Of 13 crystals that contain germanium, one is sought whose maximum zone-centre phonon frequency without LO shift comes to 661.52 cm⁻¹, within 10.00 cm⁻¹. Each candidate is calculated in turn with PET-OMat-S in UPET 0.3.1. Each candidate's mean nearest-neighbour distance, as found in earlier calculations, appears in the table below.

| candidate | mean nearest-neighbour distance (Å) |
|---|---|
| Ni3PdSiGe (Pmma) | 2.3856 |
| Si7Ge8C (Cm) | 2.2983 |
| GeSn6C (Cm) | 2.4784 |
| Ti2Pt2Si3Ge (Pm) | 2.5090 |
| NbW4Si7Ge3 (Cm) | 2.6387 |
| Ce2Al2SiGe (Imm2) | 2.6914 |
| Hf3Ge2SnC2 (P3m1) | 2.3765 |
| ZnGeN2 (R3m) | 1.8925 |
| Ni4HgGe (P-6m2) | 2.4445 |
| Pd2SiGe (Pmm2) | 2.5137 |
| Si9Ge (R3m) | 2.3697 |
| W3Si5Ge (Fmm2) | 2.6117 |
| Ti4SiGe (P-6m2) | 2.6004 |

Among crystals that contain germanium, a larger mean nearest-neighbour distance has mostly gone with a lower maximum zone-centre phonon frequency without LO shift in earlier results, and the search uses this as a guide.

The calculation for Si9Ge comes first and yields 499.96 cm⁻¹.

Since the value lies below the target, Si7Ge8C is chosen next for its smaller mean nearest-neighbour distance of 2.2983 Å. It yields 652.14 cm⁻¹.

At 652.14 cm⁻¹, Si7Ge8C reaches the target of 661.52 cm⁻¹, after two runs.